Problem: find the share of Se replaced by Te for which the calculated lattice parameter c of GaInSe2 (I4/mcm) lies within 0.02 Å of 6.64 Å. Method: PBEsol, in the unnamed code. Only the following settings are available for runs: 0, 25, 50, 75 and 100 %.

A first calculation at 0 % yields 6.28 Å. An initial calculation at the limit of the range gave a value below the target. Only settings in one direction are therefore left, and 50 % follows with 6.45 Å. Not far enough yet. The next setting along the same direction is 75 %, and it gives 6.57 Å. A straight line through the last two runs reaches the target at about 90 %. The nearest available setting is 100 %, which gives 6.68 Å. The available settings 75 % and 100 % are neighbours, and the target of 6.64 Å lies between their results, yet neither result is within the tolerance. The closest of the two is 100 %, with 6.68 Å. A straight line between the two results reaches the target at about 91 %.